Question for this entry: which of the 8 crystals of space group I4/mmm reaches a c-axis phonon-limited resistivity at 300 K of 20.70 μΩ cm (within 0.50 μΩ cm)? Each candidate gets its own r2SCAN calculation in the unnamed code.

Listing the Drude plasma energy of each candidate, taken from calculations done before:

```
candidate,Drude plasma energy (eV)
Al4CuW,4.52
HfNi2Si2,5.50
NbNi2Si2,3.64
TaNi2Si2,4.06
Al4CuMo,4.38
InAu2,8.44
In,10.64
ZrNi2Si2,5.36
```

Among crystals of space group I4/mmm, a higher Drude plasma energy has mostly gone with a lower c-axis phonon-limited resistivity at 300 K in earlier results, so I let that guide the choice. For HfNi2Si2, the first candidate, the result is 8.40 μΩ cm. To bring the value up I chose NbNi2Si2, whose Drude plasma energy of 3.64 eV is lower. Its result is 20.84 μΩ cm. NbNi2Si2 meets the target with 20.84 μΩ cm, after two runs.